Finding the pressure at which ZrPbN2 (P3m1) has the volume per atom we want

Take ZrPbN2 (P3m1). We change its pressure until the volume per atom is 18.5 Å³, within 0.1 Å³. The calculations are LDA, done in VASP. The catch is that runs exist for 0, 1.5, 3, 4.5 and 6 GPa and for nothing in between.

We start at 4.5 GPa. The result is 17.6 Å³. Right now we are too low. From physics, pressure lowers the volume per atom. So the next run should use 3 GPa. That run gives 18.0 Å³.

Use the last two points for a linear estimate. That gives about 1.1 GPa. The available setting nearest to it is 1.5 GPa, with 18.5 Å³. That is close enough to the target. The search took three runs.